**Tuning the mean nearest-neighbour distance of Al4SnO8 (C2/m) by biaxial strain in the (001) plane**

For Al4SnO8 (C2/m), the mean nearest-neighbour distance depends on the biaxial strain in the (001) plane. Using PBEsol in the unnamed code, we search for the biaxial strain in the (001) plane that gives 1.8202 Å, within 0.0009 Å. Consider only -1.5, -0.75, 0, +0.75 and +1.5 %, since runs at any other setting are not possible here.

Start with 0 %. The result is 1.8267 Å. The value so far is too high. Since stretching a crystal usually moves its atoms apart, the next setting is -0.75 %. It gives 1.8220 Å.

Right direction, too small a step. At -1.5 % the calculation gives 1.8177 Å. The target 1.8202 Å is bracketed by the adjacent settings -1.5 % and -0.75 %, but no setting gives a result within the tolerance. Of the two, -0.75 % is closer, at 1.8220 Å. A linear estimate places the target at about -1.06 %.